The goal here is to find, among 9 crystals of space group P4/mmm, a crystal with a Young's modulus of 550 GPa, within 20 GPa. Each candidate is calculated separately with PBEsol in GPAW 26.7.0.

For each candidate we already have the mean nearest-neighbour distance from previous calculations:

| candidate | mean nearest-neighbour distance (Å) |
|---|---|
| CoIr | 2.566 |
| CaHfSO2 | 2.302 |
| SrMgS2 | 2.830 |
| Ti3Pd5 | 2.647 |
| TiTaC2 | 2.183 |
| CaZrSeO2 | 2.344 |
| CoNi | 2.430 |
| Hf2TaNbC4 | 2.247 |
| AgPd | 2.781 |

The choice of candidate is guided by earlier results for crystals of space group P4/mmm, in which a larger mean nearest-neighbour distance mostly came with a lower Young's modulus.

The search starts with Hf2TaNbC4, which gives 522 GPa.

Too low. The next choice is TiTaC2, with a smaller mean nearest-neighbour distance of 2.183 Å, and it yields 551 GPa.

This result meets the tolerance, so this crystal is the one we wanted.